**A target mean nearest-neighbour distance for GeTe (R3m): search over the biaxial strain in the (0001) plane**

For GeTe (R3m), a mean nearest-neighbour distance of 2.8077 Å is wanted, within 0.0030 Å. The biaxial strain in the (0001) plane that gives it is found from PBEsol calculations in GPAW 26.7.0. The runs are limited to -1.5, 0, +1.5 and +3 %.

At +3 %, a first value of 2.8763 Å is obtained.
0 % is chosen next. The reason is that the current value is too high and stretching a crystal usually moves its atoms apart. The run at 0 % gives 2.8313 Å.
A straight line through the last two runs reaches the target at about −1.6 %. The nearest available setting is −1.5 %. It gives 2.8098 Å.
The tolerance is met, so no further runs are needed.